Which of 10 films with (11-20) faces has a surface energy of 1.676 J/m², within 0.060 J/m²? We calculate the surface energy for one candidate at a time, using r2SCAN in VASP.

For every candidate, the mean nearest-neighbour distance is already known from earlier calculations. Here they are.

<table>
<tr><th>candidate</th><th>crystal structure</th><th>film</th><th>mean nearest-neighbour distance (Å)</th></tr>
<tr><td>Si3Ge4C(11-20)</td><td>P3m1</td><td>3.7 Å</td><td>2.15</td></tr>
<tr><td>Zn2TeSe(11-20)</td><td>P3m1</td><td>4.2 Å</td><td>2.42</td></tr>
<tr><td>ScAlO3(11-20)</td><td>R3c</td><td>10.1 Å</td><td>1.90</td></tr>
<tr><td>CdHg2Te3(11-20)</td><td>P3m1</td><td>9.2 Å</td><td>2.78</td></tr>
<tr><td>TiAl2Co(11-20)</td><td>R3m</td><td>4.3 Å</td><td>2.41</td></tr>
<tr><td>ZnHgSeS(11-20)</td><td>R3m</td><td>4.0 Å</td><td>2.36</td></tr>
<tr><td>NiS(11-20)</td><td>R3m</td><td>14.1 Å</td><td>2.21</td></tr>
<tr><td>TaNbN2(11-20)</td><td>P-6m2</td><td>5.9 Å</td><td>2.11</td></tr>
<tr><td>Li2S(11-20)</td><td>P6_3/mmc</td><td>9.7 Å</td><td>2.30</td></tr>
<tr><td>NaLuS2(11-20)</td><td>R-3m</td><td>7.7 Å</td><td>2.62</td></tr>
</table>

A trend from earlier results guides the choice. Among films with (11-20) faces, those whose mean nearest-neighbour distance is larger mostly have a surface energy that is lower. The search opens with Si3Ge4C(11-20), whose surface energy turns out to be 0.618 J/m². That is too low, so next we pick a crystal with a smaller mean nearest-neighbour distance: ScAlO3(11-20), at 1.90 Å. It gives 1.710 J/m². That value is near enough to the target, and we stop here with this crystal.